Out of 8 crystals that contain gold, we want the one with a linear thermal expansion coefficient at 300 K of 7.87 ×10⁻⁶/K, within 0.50 ×10⁻⁶/K. Candidates are calculated in turn with PBEsol, using VASP 6.6.1. Here is the bulk modulus of each candidate, as found in earlier calculations.

```
candidate             bulk modulus (GPa)
ZnAu (CsCl type)                   142.9
GaAuO2 (P6_3/mmc)                  174.9
CdAu (Pmma)                        117.5
AgAu3 (Cu3Au type)                 160.8
Al2Au (antifluorite)               115.5
Nb7Au (Im-3m)                      194.9
TiInAu2 (Heusler)                  144.5
LaAuSb2 (P4/nmm)                    75.0
```

Among crystals that contain gold, a higher bulk modulus has mostly gone with a smaller linear thermal expansion coefficient at 300 K in earlier results. That guides which candidate we try.

1. For TiInAu2, the first candidate, the linear thermal expansion coefficient at 300 K is 14.74 ×10⁻⁶/K.
2. That is too high, so the next pick has a higher bulk modulus: Nb7Au, at 194.9 GPa. It gives 7.46 ×10⁻⁶/K.

The search stops with this crystal, since it is the one we were looking for.